**Finding the thickness of a film with (001) faces that gives TiRuSi (Pnma) a chosen mean nearest-neighbour distance**

For TiRuSi (Pnma), which thickness of a film with (001) faces gives a mean nearest-neighbour distance of 2.3693 Å, within 0.0030 Å? We answer this with calculations in UPET 0.3.1, using PET-OMAD-S. The choice of settings is limited to 3.6, 7.2, 10.9 and 14.5 Å, and no further values can be calculated.

Starting at 10.9 Å, we obtain 2.4173 Å. The result exceeds the target, but it does not tell us which way to go. A second run at 3.6 Å gives 2.3698 Å. The result falls within the tolerance, so no further runs are needed. In all, two runs were made.